### Determination of the biaxial strain in the (0001) plane at which Zr4Al3 (P6/mmm) attains a given in-plane stress

At what biaxial strain in the (0001) plane does the in-plane stress of Zr4Al3 (P6/mmm) come to 2.58 GPa? A result within 0.50 GPa is accepted, and each run is made with PBE in GPAW 26.7.0. Only a limited set of settings is available for the calculations, namely -2.4, -1.2, +1.2 and +2.4 %.

A starting value of -2.86 GPa is obtained at -1.2 %.

The next setting is fixed by the observation that more stretching needs more tensile stress. As the present value is too low, the run is made at +1.2 %. It gives 2.65 GPa.

The target of 2.58 GPa is thus met within the tolerance, and the search is complete after two runs.